# Selection among crystals of space group P3m1 by band gap

Among 9 crystals of space group P3m1, we seek a crystal whose band gap equals 6.27 eV to within 0.20 eV. Candidates are calculated one after the other with HSEsol, using VASP. The crystal structures had previously been relaxed with r2SCAN. The following table lists the candidates together with the mean atomic mass of each, already known.

```json
[
  {"candidate": "ZrHfSiO6", "mean atomic mass (u)": 44},
  {"candidate": "LaLuO3", "mean atomic mass (u)": 72},
  {"candidate": "Cd6Te2Se3S", "mean atomic mass (u)": 100},
  {"candidate": "In2AsP", "mean atomic mass (u)": 84},
  {"candidate": "Si5Ge", "mean atomic mass (u)": 36},
  {"candidate": "Zn6Te2Se3S", "mean atomic mass (u)": 76},
  {"candidate": "TiTaMoC3", "mean atomic mass (u)": 60},
  {"candidate": "Hg6Te2Se3S", "mean atomic mass (u)": 144},
  {"candidate": "Mg4TiSiO8", "mean atomic mass (u)": 22}
]
```

The selection relies on a trend found earlier for crystals of space group P3m1: a higher mean atomic mass mostly accompanies a smaller band gap.

The search begins with LaLuO3. Its band gap is 5.30 eV. Being below the target, the result points to a crystal with a lower mean atomic mass. For TiTaMoC3, with 60 u, the calculation gives 0.00 eV. The rule of thumb fails for TiTaMoC3, whose result moved away from the target. Factors other than the mean atomic mass evidently contribute, and further candidates are examined. Being below the target, the result points to a crystal with a lower mean atomic mass. For Mg4TiSiO8, with 22 u, the calculation gives 6.22 eV. The result for Mg4TiSiO8, 6.22 eV, meets the target of 6.27 eV. The search ends after three runs.